# Worked example: searching magnesium-doped crystals for a given change in volume per atom

The task is to find, among 11 magnesium-doped crystals, a crystal whose change in volume per atom is 0.81 % within 0.09 %. Each candidate is computed in turn with r2SCAN in GPAW. From earlier calculations we already have the distance to the site's neighbours for every candidate:

```
candidate	crystal structure	defect	mean distance to neighbours (Å)
CdGeP2	I-42d	Mg-doped, cell of 32 atoms	2.53
Al3As2P	Cm	Mg-doped, cell of 36 atoms	2.54
GaAlAs2	P3m1	Mg-doped, cell of 36 atoms	2.57
Li2AgSn	F-43m	Mg-doped, cell of 32 atoms	2.93
Si2GeSn	R3m	Mg-doped, cell of 28 atoms	2.55
GaInAs2	R3m	Mg-doped, cell of 28 atoms	2.56
Al6As5P	Pm	Mg-doped, cell of 24 atoms	2.54
InAgS2	I-42d	Mg-doped, cell of 32 atoms	2.49
Si4Ge	Cm	Mg-doped, cell of 30 atoms	2.57
Si7Ge	R-3m	Mg-doped, cell of 32 atoms	2.69
AlAs	zinc blende	Mg-doped, cell of 32 atoms	2.57
```

For magnesium-doped crystals, a larger distance to the site's neighbours mostly goes with a larger change in volume per atom, as earlier results show. We use this to choose.

1. The first candidate is Mg-doped Si2GeSn, whose change in volume per atom comes out as -0.43 %.
2. As the value falls short of the target, the next candidate should have a larger distance to the site's neighbours. This is Mg-doped Si7Ge, at 2.69 Å, which gives 2.05 %.
3. To bring the value down, Mg-doped GaInAs2 is calculated (distance to the site's neighbours 2.56 Å, smaller): -0.70 %.
4. Too low, then. Next is Mg-doped GaAlAs2, whose distance to the site's neighbours of 2.57 Å is larger, and it yields 0.83 %.

This is the crystal we were looking for, so the search ends.